### Screening crystals that contain caesium for a target effective electron mass

The effective electron mass is to be calculated, candidate by candidate, for 11 crystals that contain caesium until one matches 0.332 mₑ within 0.050 mₑ. All runs use mBJ in VASP 6.6.1. All structures had been relaxed with r2SCAN prior to these calculations. The candidates and their minimum direct gap, as obtained in earlier calculations, are:

```
candidate                   minimum direct gap (eV)
CsCdCl3 (cubic perovskite)                    4.250
Cs2NaAlF6 (Fm-3m)                            10.342
CsSrCl3 (cubic perovskite)                    7.547
CsLuTi2O6 (Amm2)                              3.749
Cs3Sb (Fm-3m)                                 1.723
CsCdP (P4/nmm)                                1.279
Cs3Bi (Fm-3m)                                 1.461
Cs2PtI6 (Fm-3m)                               1.119
Cs2LiLuCl6 (R-3m)                             6.803
Cs3As (Fm-3m)                                 1.694
CsIO3 (R3m)                                   3.960
```

The choice of the next candidate follows a trend seen in earlier results for crystals that contain caesium: a larger minimum direct gap mostly accompanies a larger effective electron mass.

1. We start with CsSrCl3, which gives 0.792 mₑ.
2. Too high: the next candidate needs a smaller minimum direct gap. CsCdCl3, at 4.250 eV, yields 0.358 mₑ.

The search concludes with this crystal, which matches the target.